At which biaxial strain in the (001) plane does the volume per atom of VGa (Cmcm) reach 13.617 Å³, within 0.020 Å³? This is answered with LDA calculations in GPAW 26.7.0. Calculations can be carried out only at the following settings: -1.5, -0.75, 0, +0.75 and +1.5 %.

The search starts at 0 %, which gives 13.437 Å³.

It is known that stretching a crystal usually gives it more volume. With the current value too low, the search moves to +1.5 %, and the run returns 13.617 Å³. This is within the tolerance of the target, and the search ends.